Screening crystals of space group Pmm2 that contain tin by maximum zone-centre phonon frequency without LO shift

Goal: among 11 crystals of space group Pmm2 that contain tin, one with a maximum zone-centre phonon frequency without LO shift of 182.6 cm⁻¹, within 20.0 cm⁻¹. Candidates run one by one with PBEsol in VASP.

Known mean atomic mass of the candidates:

```
candidate   mean atomic mass (u)
BaSn2PbO6                   67.8
PbSnS2                      97.5
Si7Sn                       39.4
CdSnTeSe                   109.4
SrSnS2                      67.6
SrSn2PbO6                   62.8
ZrAg5Sn2                   108.5
Cu3Ag3Sn2                   94.0
CaSn2PbO6                   58.1
GeSn2C                      80.5
SrHfTiSnO6                  52.9
```

Earlier results for crystals of space group Pmm2 that contain tin show that those with a higher mean atomic mass mostly have a lower maximum zone-centre phonon frequency without LO shift. This guides the choice.

1. CaSn2PbO6 first: 755.2 cm⁻¹.
2. This is too high, so a crystal with a higher mean atomic mass is taken next: ZrAg5Sn2, whose mean atomic mass is 108.5 u. It gives 190.7 cm⁻¹.

This crystal meets the target of 182.6 cm⁻¹ within tolerance. Search ends.